# A target band gap among crystals that contain aluminium

The aim is to find, among 12 crystals that contain aluminium, one with a band gap of 6.296 eV, to within 0.200 eV. The band gap is calculated with WC in FLEUR, one candidate at a time. The crystal structures had been relaxed beforehand with HSE06.

Each candidate's mean atomic mass is known in advance:

```
candidate,structure,mean atomic mass (u)
ZnAl2Te4,P-42m,89.96
AlN,rock salt,20.49
AlAgSe2,I-42d,73.20
LuYAl2O6,P4/mmm,41.38
Al2O3,R-3c,20.39
LiAl2AgSe4,I-4,60.58
Mg2NbAlO6,Fm-3m,26.45
YAlIn2N4,Cmmm,50.19
Al2CuAsSe2,I-4m2,58.40
LaLuAl2O6,P4/mmm,46.38
AlAgS2,P3m1,49.74
AlCuO2,R-3m,30.63
```

Among crystals that contain aluminium, a higher mean atomic mass has mostly gone with a smaller band gap in earlier results. The choice follows this. The first candidate is AlAgSe2, with a band gap of 1.095 eV. Too low, so the search moves to a lower mean atomic mass and takes AlN, with 20.49 u. The result is 4.667 eV. Below target. Next is Al2O3, whose mean atomic mass is lower, at 20.39 u. It returns 6.196 eV. That matches the target of 6.296 eV within the tolerance, so this is the crystal looked for, found after three runs.